# The formation energy of LaSO (Cmce) as a function of share of S replaced by Te

The question here is which share of S replaced by Te gives LaSO (Cmce) a formation energy of -2.697 eV/atom, within 0.010 eV/atom, and we settled it with MACE-MPA-0 calculations in MACE 0.3.16. Calculations are available only at 0, 25, 50, 75 and 100 %, so the answer is limited to these settings.

At 0 %, the starting point, the result is -2.754 eV/atom. With the first run at an extreme setting giving too low a value, there was only one way to go, and 50 % was run next, giving -2.632 eV/atom. From a straight line through the two latest points, the target should lie at about 23 %. The closest setting, 25 %, gives -2.694 eV/atom. This is within the tolerance, which ends the search after three runs.